## Tuning the in-plane stress of SiGeO4 (P2_1) through the biaxial strain in the (001) plane

At which biaxial strain in the (001) plane does the in-plane stress of SiGeO4 (P2_1) come to −1.3 GPa, within 0.1 GPa? This is determined here by calculations with PBE, carried out in Quantum ESPRESSO 7.5. Only the settings -3, -1.5, +1.5 and +3 % were available for the runs.

The search begins at +3 %, with a result of 1.1 GPa. At this point the result is too high. It is known that more stretching needs more tensile stress. This points the search toward −1.5 %, where the value is −0.6 GPa. According to a straight line through the previous two runs, the target lies at about −3.4 %. At −3 %, the setting closest to this, the calculation gives −1.3 GPa. This meets the target of −1.3 GPa within the tolerance, so the search stops after three runs.